Screening crystals that contain sulfur for a chosen value of the mean nearest-neighbour distance

Which of 11 crystals that contain sulfur has a mean nearest-neighbour distance of 2.626 Å, within 0.020 Å, is settled here by calculating the candidates one after another with MACE-MPA-0 in MACE. Each candidate's mean atomic mass is known in advance, as the following table shows.

| candidate | mean atomic mass (u) |
|---|---|
| Zn5CdSeS5 (P3m1) | 56.5 |
| CsAlSO (Pmm2) | 52.0 |
| CoNiS2 (P-3m1) | 45.4 |
| Sr2TaAlS6 (C2/m) | 57.6 |
| CdPb3Te2S2 (P4/mmm) | 131.7 |
| Mg5HgTe2Se3S (Cm) | 70.5 |
| Ga2TeS (R-3m) | 74.8 |
| Hf2S (P6_3/mmc) | 129.7 |
| Mg4Se3S (Pm) | 45.8 |
| Hf4CS2N (P-3m1) | 100.5 |
| MgZnSeS (P3m1) | 50.2 |

The choice of the next candidate draws on earlier results for crystals that contain sulfur: there, a higher mean atomic mass mostly accompanies a larger mean nearest-neighbour distance.

For Sr2TaAlS6, the first candidate, the mean nearest-neighbour distance comes out as 2.528 Å. Next comes Ga2TeS, chosen for its higher mean atomic mass of 74.8 u because the last result was too low, and it yields 2.783 Å. Drawing a straight line through the last two results places the target near a mean atomic mass of 64.2 u. The closest remaining candidate is Mg5HgTe2Se3S, with 70.5 u, which yields 2.621 Å. Here the tolerance is met, and this crystal is the one that was looked for.